The density of Si2GeSn3N8 (Pm) as a function of biaxial strain in the (100) plane

For Si2GeSn3N8 (Pm), the biaxial strain in the (100) plane is sought at which the density equals 5.450 g/cm³ to within 0.008 g/cm³. The calculations employ PET-OMAD-S+D3(BJ) and were run in UPET. It should be noted that results can be obtained only at -0.75, 0, +0.75 and +1.5 %.

The initial run was made at 0 % and produced 5.399 g/cm³. It is established that stretching a crystal usually lowers its density. Given that the value so far is too low, the next setting to examine is -0.75 %, and its result is 5.447 g/cm³. This lies within the tolerance of the target, and the search is concluded after two runs.